Target: a volume per atom of 14.612 Å³, within 0.300 Å³, for one of 11 crystals that contain oxygen. Calculations are done one at a time with MACE-MPA-0 in MACE 0.3.16. Listed below is the mean atomic mass of every candidate, known in advance.

\begin{tabular}{lr}
\hline
candidate & mean atomic mass (u) \\
\hline
SnO2 (Cc) & 50 \\
Ba3HfPb2O9 (P4/mmm) & 77 \\
HfNbPb2O6 (I4mm) & 78 \\
HfTiO4 (I4\_1md) & 48 \\
CdO (R3m) & 64 \\
GdBi2BrO4 (P4/mmm) & 90 \\
HfTiV2O8 (Cmm2) & 38 \\
Sr3HfSnO7 (I4mm) & 56 \\
Ba2LaAu3O6 (P4/mmm) & 92 \\
BeO (wurtzite) & 13 \\
CaTa2PbO6 (I-42m) & 71 \\
\hline
\end{tabular}

Earlier results for crystals that contain oxygen show that those with a higher mean atomic mass mostly have a larger volume per atom. This guides the choice. First candidate: BeO, with a volume per atom of 7.070 Å³. The result is below target. Next comes Sr3HfSnO7, whose mean atomic mass is higher at 56 u, and it gives 14.813 Å³. Search ends at Sr3HfSnO7, which gives 14.813 Å³.